The question was at which share of Zn replaced by Cd the lattice parameter a of MgZnTe2 (P3m1) reached 4.400 Å, within 0.009 Å. I answered it with calculations using PBEsol in the unnamed code. The calculations could only be run at 0, 33.3, 66.7 and 100 %.

The starting point was 33.3 %, and the run there gave 4.457 Å.

Too high, and one point was not enough to know the direction. A second run at 0 % gave 4.398 Å.

That matched the target of 4.400 Å within the tolerance, so I stopped.

An interpolation between the calculated points gave about 1.1 % for exactly 4.400 Å.